The aim is to find, among 12 crystals with the zinc-blende structure, one whose elastic constant C12 comes to 139 GPa, within 6 GPa. I ran PET-OMAD-S in UPET 0.3.1 for one candidate at a time.

Earlier calculations give the mean nearest-neighbour distance for all candidates. I list them below.

```
candidate,mean nearest-neighbour distance (Å)
ScN,2.10
GaBi,2.74
ZrC,2.19
WC,2.02
NbC,2.08
AlSb,2.67
GeSn,2.65
MgSe,2.57
BeSe,2.22
InP,2.55
TiC,2.03
SiC,1.89
```

The choice of candidates follows earlier results for crystals with the zinc-blende structure: there, those whose mean nearest-neighbour distance is larger mostly have an elastic constant C12 that is lower. The first candidate was ZrC. Its elastic constant C12 came out as 130 GPa. To bring the value up, I turned to a crystal with a smaller mean nearest-neighbour distance. That was ScN, at 2.10 Å, which gave 123 GPa. With ScN the value moved away from the target, which the rule of thumb did not predict. The mean nearest-neighbour distance is not the whole story, and I continued. Since the result was too low, the next candidate needed a smaller mean nearest-neighbour distance. I chose TiC, with 2.03 Å, and got 141 GPa. This crystal is the one I was looking for, so the search ends here.